### Which of the crystals of three elements reaches the wanted maximum zone-centre phonon frequency without LO shift

This section describes a search among 14 crystals of three elements for a maximum zone-centre phonon frequency without LO shift of 410.16 cm⁻¹, within a tolerance of 20.00 cm⁻¹. Each candidate was calculated in turn with PBEsol as implemented in VASP 6.6.1.

From earlier calculations, the bulk modulus of each candidate is known. We list these values here.

| candidate | structure | bulk modulus (GPa) |
|---|---|---|
| MgZnSe2 | I-42d | 56.13 |
| AlIn2P3 | Imm2 | 73.00 |
| InAlSb2 | P-4m2 | 48.22 |
| OsAsS | P2_1/c | 191.12 |
| In4Sb3P | P-4m2 | 47.00 |
| TiTaCu2 | Pmmm | 165.75 |
| In4AsN3 | P-43m | 103.74 |
| Ba2TiO4 | I4/mmm | 115.43 |
| Al4GaAs5 | Imm2 | 71.79 |
| Zr2CN | R-3m | 252.44 |
| MgZn3Se4 | P-4m2 | 60.49 |
| TiCu4Ir | F-43m | 203.83 |
| HfTi2C3 | Immm | 258.31 |
| ScInO3 | cubic perovskite | 138.89 |

Among crystals of three elements, a higher bulk modulus mostly goes with a higher maximum zone-centre phonon frequency without LO shift, according to earlier results. This guides which candidate to try next.

For the first candidate, TiTaCu2, the calculation yields a maximum zone-centre phonon frequency without LO shift of 269.94 cm⁻¹. The value lies below the target. A crystal with a higher bulk modulus is therefore next: Zr2CN, whose bulk modulus is 252.44 GPa. It gives 631.90 cm⁻¹. The linear estimate based on the last two results is a bulk modulus of about 199.33 GPa. We therefore calculated TiCu4Ir, whose bulk modulus of 203.83 GPa is the closest among those left, and obtained 405.27 cm⁻¹. That matches the target of 410.16 cm⁻¹, so this is the crystal sought, found after three runs.